## Which biaxial strain in the (001) plane gives AlGa2As2P (Cm) the wanted mean nearest-neighbour distance

The mean nearest-neighbour distance of AlGa2As2P (Cm) should come to 2.401 Å, within 0.002 Å. The question is which biaxial strain in the (001) plane achieves this, and PBEsol calculations in VASP settle it. Runs were possible at a fixed set of values, namely -2, -1, 0, +1 and +2 %.

The first run, at 0 %, gives 2.392 Å. A known effect guides the next step: stretching a crystal usually moves its atoms apart. The value so far is too low. So the search moves to +2 %. That run gives 2.409 Å. The last two runs define a straight line. It hits the target at roughly +1.1 %. At +1 %, the nearest setting, the value is 2.401 Å. This result is close enough to the target of 2.401 Å. The search is over after three runs.